This search looks for the biaxial strain in the (0001) plane that brings the volume per atom of Cr2SbTe (P-6m2) to 22.7 Å³ within 0.1 Å³. All runs use r2SCAN+rVV10 in VASP 6.6.1. We can run the calculations at -2.4, -1.2, 0, +1.2 and +2.4 %, and at no other settings.

At −2.4 %, the first result is 21.5 Å³.

The value so far is too low. Because stretching a crystal usually gives it more volume, the next run uses 0 %, which gives 22.0 Å³.

A straight line through the last two runs reaches the target at about +3.4 %. The nearest available setting is +2.4 %, which gives 22.7 Å³.

This lies within the tolerance, so the search ends here.